I need the pressure at which K2BrCl (P4/mmm) has a band gap of 4.6 eV, with a tolerance of 0.1 eV. To find it I ran PBE calculations in Quantum ESPRESSO at several settings. The settings open to me are 0, 1.5, 3 and 4.5 GPa. Nothing in between can be run.

Starting point: 4.5 GPa, with a result of 5.2 eV. The first run was at the end of the setting range, and its value was too high. With only one direction left, I moved to 1.5 GPa, which gave 4.9 eV.

Since the change went the right way but fell short, the next setting is 0 GPa, further along. Result: 4.6 eV. This value is acceptable, and I stopped the search.